To find the share of Li replaced by Na at which LiH (rock salt) has a mean nearest-neighbour distance of 2.1449 Å (within 0.0200 Å), I ran a series of PBE calculations in Quantum ESPRESSO. No settings other than 0, 25, 50, 75 and 100 % can be used for the runs.

At 75 %, the calculation gives 2.3421 Å. The value is above the target. Since one point does not indicate the direction, I tried 50 % next, which gave 2.2439 Å. Linearly, the target would be reached at about 25 %. The nearest setting available is 25 %, and it yields 2.1416 Å. With the result inside the tolerance, the search stops at this point.